The goal is to find, among 8 crystals of three elements, one with a density of states near the Fermi level of 0.660 states/eV per atom ± 0.020 states/eV per atom. Each candidate is calculated with MVS in VASP. Structures come from an earlier relaxation with PBEsol. For all candidates, the mean atomic mass is known in advance:

| candidate | structure | mean atomic mass (u) |
|---|---|---|
| Co2AuSn | P4/mmm | 108 |
| YFe2Ge2 | I4/mmm | 69 |
| CrCo2Ge | Heusler | 61 |
| MgMn2Co | F-43m | 48 |
| FeNiPd2 | P4/mmm | 82 |
| Cu3SbS4 | P-43m | 55 |
| CaCo2Si2 | I4/mmm | 43 |
| Mn2CdCo | F-43m | 70 |

Previous results for crystals of three elements show mean atomic mass and density of states near the Fermi level rising together in most cases, with a higher mean atomic mass usually paired with a higher density of states near the Fermi level. This guides the selection.

1. We start with CaCo2Si2. Its density of states near the Fermi level comes out as 0.428 states/eV per atom.
2. The value falls short. CrCo2Ge, with a higher mean atomic mass of 61 u, is tried next and gives 0.677 states/eV per atom.

With this result, the sought crystal is found and the search is complete.